Which biaxial strain in the (0001) plane gives Hf2Ta3C5 (R-3m) a mean nearest-neighbour distance of 2.254 Å, to a tolerance of 0.002 Å? Runs with SevenNet-l3i5 in SevenNet settle the question. Only the settings -2, -1, 0, +1 and +2 % may be used for the runs.

The initial run is made at 0 % and gives 2.260 Å. It is known that stretching a crystal usually moves its atoms apart. With the current value too high, the appropriate next setting is therefore -2 %, giving 2.242 Å. The straight line through the two most recent results meets the target at about -0.7 %. The nearest possible setting is -1 %, and it gives 2.251 Å. The target of 2.254 Å lies between the results for -1 % and 0 %, which are neighbouring settings, but neither falls within the tolerance. The closer of the two is -1 %, at 2.251 Å. A linear interpolation between them reaches the target at about -0.7 %.